**GaIn3As4 (Pmm2): setting lattice parameter c by share of As replaced by Sb**

At which share of As replaced by Sb does GaIn3As4 (Pmm2) reach a lattice parameter c of 6.239 Å, within 0.020 Å? Runs with PET-OMat-S+D3(BJ) in UPET answer this. Runs are possible only at 0, 12.5, 50, 75 and 100 %.

At 12.5 % the result is 6.068 Å.

Result too low, direction unknown. At 0 %: 6.012 Å.

A straight line through the last two runs reaches the target near 51 %. Nearest available setting 50 % gives 6.226 Å.

This is within tolerance of the target, so the search ends.